We look for the pressure that brings the lattice parameter c of ReMoS4 (P-6m2) to 12.1573 Å, within 0.0100 Å, calculating each setting with rev-vdW-DF2 in VASP. The settings available for the runs are 0, 0.5, 1, 1.5 and 2 GPa, and no others.

Run one is at 2 GPa. It gives 11.9194 Å.

So far the result is too low. We know that pressure usually shortens the lattice parameters, so the next run uses 1.5 GPa. It gives 11.9683 Å.

A straight line through the last two runs reaches the target at about -0.43 GPa. The nearest available setting is 0 GPa, which gives 12.1512 Å.

The value lies within the tolerance of the target, so no further runs are needed.